The task is to find the share of Pd replaced by Ni at which Ti5Pd3Si8 (Pm) has a lattice parameter c of 9.6059 Å, within 0.0200 Å. The calculations are carried out with PBE in SIESTA 5.4.2. The runs are restricted to 0, 33.3, 66.7 and 100 %, and no other settings can be used.

A first run at 0 % yields 9.9538 Å. At the extreme setting the value is too high. With no setting further out to try, the search has to continue on the opposite side, and 66.7 % is the next candidate. Its result is 9.7930 Å. That moved the value the right way, though not far enough. Going further, to 100 %, gives 9.5923 Å. The target of 9.6059 Å is met within the tolerance, and the search ends here.